Ba2ZrPbO6 (Fm-3m): strain normal to the plane against biaxial strain in the (111) plane

The strain normal to the plane of Ba2ZrPbO6 (Fm-3m) should come to 1.645 %, within 0.200 %. Runs with MACE-MPA-0 in MACE search for the biaxial strain in the (111) plane that gives it. Calculations can be done at -2, -1, +1 and +2 % and at no other settings.

Starting at +2 % gives -1.583 %. The current result is too low. This points to -1 %, because a crystal that is stretched in a plane usually gets thinner across it, and the run at -1 % gives 0.857 %. Drawing a straight line through the last two results puts the target near -2.0 %. The closest available setting is -2 %, which gives 1.747 %. This meets the target of 1.645 % within tolerance, and no further runs are needed.